Calculations with PBE in VASP are used to find out which strain along [010] under uniaxial stress brings the volume per atom of RbAgAu6S4 (Cm) to 27.39 Å³, to within 0.03 Å³. Calculations can only be carried out at the following settings: -2, -1, 0, +1 and +2 %.

Starting at 0 %, the calculated value is 27.68 Å³. At this stage the value is too high. Since stretching a crystal usually gives it more volume, the search moved to -1 %, and the calculation there gave 27.53 Å³. Following a straight line through the last two points, the target should be reached at about -1.9 %. At -2 %, the closest setting available, the result is 27.38 Å³. This is within the tolerance of the target, so the search ends here.

All of these runs are collected in the following table, in the order they were carried out.

```
strain (%),volume per atom (Å³)
0,27.68
-1,27.53
-2,27.38
```